Finding a suitable minimum direct gap among crystals of space group R-3

The question addressed here is which of 12 crystals of space group R-3 reaches a minimum direct gap of 7.7 eV, allowing a deviation of 0.2 eV. Candidates were calculated singly with PBE0@PBE in GPAW. Structural relaxation was carried out beforehand with r2SCAN, and the resulting structures were used without further change.

The following table gives the previously known mean atomic mass for every candidate.

```
candidate	mean atomic mass (u)
TlSbO3	74.8
KSbO3	41.8
Ba2TaBiO6	76.1
LaNbSn2O6	56.5
LaTaSn2O6	65.3
Mg6TeSO12	24.9
RbAsF6	34.3
Na3YCl6	37.1
TaSn2BiO6	72.3
CsAsF6	40.2
Mg6TeSeO12	27.2
LiAsF6	24.5
```

In earlier results for crystals of space group R-3, crystals with a higher mean atomic mass have mostly shown a smaller minimum direct gap. This observation is used to choose among the candidates. Starting with LaTaSn2O6, the result is 4.6 eV. The value lies below the target. RbAsF6, whose mean atomic mass is lower at 34.3 u, is therefore calculated next and gives 9.0 eV. The last two results define a straight line. It reaches the target at a mean atomic mass of about 43.5 u. Among those left, KSbO3 is closest, at 41.8 u, and gives 5.6 eV. Linear estimate from the last two points: target at a mean atomic mass of about 37.2 u. Closest remaining candidate: Na3YCl6, at 37.1 u. Result: 7.8 eV. This crystal meets the target within the tolerance and is the one sought.